Calculations with r2SCAN in VASP 6.6.1 are used to search 12 crystals that contain oxygen for a density of 13.49 g/cm³, within 0.09 g/cm³. One candidate is calculated at a time. The mean atomic mass of each candidate is already known and is listed below.

| candidate | structure | mean atomic mass (u) |
|---|---|---|
| MgZn2Cd3O6 | P31m | 49 |
| HfGe3O8 | Cmmm | 44 |
| TeO2 | P4_12_12 | 53 |
| Ti3TaO8 | Pmmm | 38 |
| HgO | CsCl type | 108 |
| HfGeSn2O8 | Pmmm | 51 |
| Ti3ZnCdO8 | R3m | 35 |
| Li2BiAsO6 | P4/m | 39 |
| Sr4TiRuO8 | Cmmm | 45 |
| MgZn7O8 | Cm | 38 |
| MgGa2O4 | I4/mmm | 33 |
| ScGaO3 | R3c | 33 |

Previous results for crystals that contain oxygen suggest that a higher mean atomic mass is mostly accompanied by a higher density. The next candidate is chosen on this basis. The initial candidate is Sr4TiRuO8, which gives 5.40 g/cm³. With the result too low, a candidate with a higher mean atomic mass is selected, namely TeO2 at 53 u. It yields 5.92 g/cm³. The result lies below the target, so HgO is taken next because of its higher mean atomic mass of 108 u. It gives 13.45 g/cm³. This is the crystal that was sought, and the search ends.